AlN (single layer): matching a target mean nearest-neighbour distance through the share of Al replaced by Ga

In this example we wanted to know at which share of Al replaced by Ga the mean nearest-neighbour distance of AlN (single layer) reached 1.85 Å, within 0.01 Å. We answered this with PET-OMat-S calculations in UPET. We restricted ourselves to 0, 25, 50, 75 and 100 %, because no calculations could be carried out at any other setting.

Our first run was at 0 %. It gave 1.80 Å. We had started at one end of the range, and the result there was already too low. Because no setting lay further out on that side, the search could only continue in the other direction. The next run used 25 % and returned 1.81 Å. The value moved toward the target but did not reach it. We went further to 50 %, which gave 1.82 Å.

Still short of the target, we kept going in the same direction to 75 %. The result was 1.83 Å. We had moved the right way but not far enough. The next run, further on at 100 %, gave 1.85 Å. Since this was close enough to the target of 1.85 Å, no further runs were needed.